Using UPET with PET-OMat-S+D3(BJ), the density is calculated for candidates from 13 crystals of space group P2_1/c, one at a time, until one reaches 3.994 g/cm³ within 0.200 g/cm³.

The candidates, with their previously known mean atomic masses, are these:

```
candidate,mean atomic mass (u)
Ag2Te,114
SiS2,31
CdP4,47
VTeO4,40
SnSiO4,35
VOF3,25
ScH3O3,14
SiH3F,10
Hg2MoO4,80
CsInTe3,126
NaBH4O4,10
H3CCl,10
H3C8NOF2,11
```

The choice is guided by earlier results for crystals of space group P2_1/c, in which a higher mean atomic mass usually accompanies a higher density.

1. SiH3F is taken first, and its density is 1.245 g/cm³.
2. Since the result is below the target, CdP4 is chosen next for its higher mean atomic mass of 47 u. Its result is 3.939 g/cm³.

With this the search is complete after two runs: this is the crystal required.